### Al (fcc): the pressure that gives a chosen electron–phonon coupling constant

Goal: the pressure at which the electron–phonon coupling constant of Al (fcc) reaches 0.27, within 0.01. Calculations use PBEsol in ABINIT 10.8.3. Calculations can be done for 0, 5, 10, 15 and 20 GPa and for no other settings.

At 20 GPa, the first calculation gives 0.24.

An extreme setting was used for the first run. The value it gave was too low. The search can only move one way from there. 15 GPa came next. It gave 0.27.

This is close enough. The search is complete after two runs.